For PbO (Pbcm), we search for the strain along [010] under uniaxial stress that yields a volume per atom of 19.33 Å³, allowing a deviation of 0.02 Å³. Each trial is a calculation with r2SCAN+rVV10 in VASP. Runs can be made at -1, 0, +1 and +2 %, but not at values in between or beyond these.

A first calculation at 0 % returns 19.21 Å³. The result up to this point is too low. It is known that stretching a crystal usually gives it more volume, so the setting has to be shifted accordingly, and with +1 % the calculation gives 19.34 Å³. That is within the tolerance around the target of 19.33 Å³, which brings the search to an end.